This section seeks the thickness of a film with (110) faces that brings the band gap of InN (zinc blende) to 1.40 eV within 0.01 eV, using a series of HSE06 calculations in VASP. The geometries were not optimised in this step, having previously been relaxed with PBEsol. The set of settings at which calculations were possible is limited to 5.3, 7.1, 8.8 and 10.6 Å.

The search begins at 8.8 Å, where the value obtained is 1.19 eV.

The value lies below the target. To establish the direction in which to proceed, a second run is made at 10.6 Å, with the result 1.11 eV.

The last step moved the value away from the target, so the next calculation is made on the other side, at 5.3 Å. It gives 1.40 eV.

The calculation at 5.3 Å, giving 1.40 eV, meets the target, and no further runs are required.